## Progress on matching a set formation energy among crystals that contain lanthanum

Which of 13 crystals that contain lanthanum has a formation energy of -3.29 eV/atom, within 0.10 eV/atom? To answer this, we calculated the formation energy of the candidates one at a time, with r2SCAN in the unnamed code.

Previous calculations provide the volume per atom for all candidates, which are summarised in the table that follows.

```
candidate,volume per atom (Å³)
LaS (rock salt),25.5
LaRh3B2 (P6/mmm),13.7
La2TlCdAg4 (P4/mmm),23.6
La2YScO6 (P2_1/c),14.3
LaMgBN (P4/nmm),15.8
LaLuS3 (Pnma),24.4
LaZnNiSi (Cmmm),18.9
LaYSi2O7 (C2),13.7
Ca2LaTaO6 (C2/m),14.3
LaMg2TaO6 (C2/m),13.4
LaTiO3 (cubic perovskite),12.2
NaLaZrTiO6 (P2/m),12.6
SrLaCuO4 (I4mm),13.1
```

Earlier results for crystals that contain lanthanum show that those with a larger volume per atom mostly also have a higher formation energy, and this was used to guide the choice of candidates.

For LaMg2TaO6, the first candidate, the formation energy turned out to be -3.09 eV/atom. That was higher than wanted, so the search continued with NaLaZrTiO6, which has a smaller volume per atom at 12.6 Å³. Its result was -3.35 eV/atom. With this result the sought crystal had been found, and no further candidates were examined.